## Share of Pb replaced by Ge required for a specified Young's modulus in PbSe (rock salt)

At which share of Pb replaced by Ge does the Young's modulus of PbSe (rock salt) come to 89.55 GPa, within 2.00 GPa? Calculations with PBE in GPAW answer this. The accessible settings are limited to 0, 25, 50, 75 and 100 %.

Run 1 at 0 %: 67.29 GPa.

First run at an extreme setting: value too low. Remaining settings are all on one side. Next run: 25 %, result 72.73 GPa.

Continuing in the same direction, the run at 50 % gives 80.54 GPa.

Drawing a straight line through the last two points puts the target near 79 %. The run at 75 %, the closest available setting, gives 90.87 GPa.

This is within tolerance of the target, and the search ends.